Using PET-OMat-S+D3(BJ) in UPET 0.3.1, we searched for the share of Al replaced by Ga giving a density of 5.0 g/cm³ for Al2TeSe (R3m), to within 0.1 g/cm³. Runs were possible only at 0, 12.5, 50, 75 and 100 %.

At 0 %, the first result was 4.0 g/cm³. Because the first run, at an extreme setting, already gave a value that was too low, the search could only move in one direction. 12.5 % came next and gave 4.1 g/cm³. The direction was right but the step too small, so we tried 75 %. This gave 5.0 g/cm³. This was within the tolerance, and the search ended after three runs.